### Finding the biaxial strain in the (10-10) plane that gives CoPtSeO (R3m) its target volume per atom

We want the biaxial strain in the (10-10) plane at which the volume per atom of CoPtSeO (R3m) comes to 14.08 Å³, give or take 0.02 Å³. Calculations with PBE in VASP should tell us. For this study, runs are limited to -3.6, -2.4, -1.2 and 0 %, with nothing in between.

Our first run is at 0 %. It comes out at 14.22 Å³.

So far the result is too high. We know that stretching a crystal usually gives it more volume, so that points to -2.4 % as the next setting. It gives 13.97 Å³.

A linear estimate from the last two points puts the target near -1.3 %, so we run the closest setting, -1.2 %, and get 14.09 Å³.

That is inside the tolerance, so the search stops here after three runs.

For reference, here are all the runs described above, in the order they were made:

```
strain (%)  volume per atom (Å³)
0                          14.22
-2.4                       13.97
-1.2                       14.09
```